Here is a search problem. Which of these 9 crystals that contain titanium has an effective hole mass of 0.56 mₑ to within 0.02 mₑ? We answer it with VASP at the PBE+D3(BJ) level, one candidate after another.

Earlier calculations give the band gap for each candidate, as listed here.

```
candidate	structure	band gap (eV)
Hf2TiS6	C2/m	0.302
TiHgBi2O6	P4mm	1.891
TiBr4	C2/c	1.639
TiSi4Sn3S16	I-4m2	0.515
TiSn4S10	C2/m	0.383
HfTiI8	P2	0.995
TiSnS4	P3m1	0.386
Ti3Si4SnS16	I-4m2	0.564
TiPbI3Cl3	P3	1.175
```

For crystals that contain titanium, earlier results show the band gap and the effective hole mass mostly rising together, so a larger band gap suggests a larger effective hole mass. That guides our choice.

Starting with TiSi4Sn3S16, we get 1.07 mₑ.

Too high a result points to a smaller band gap, and Hf2TiS6, at 0.302 eV, is calculated next, yielding 0.55 mₑ.

This crystal fits the target, and the search is done.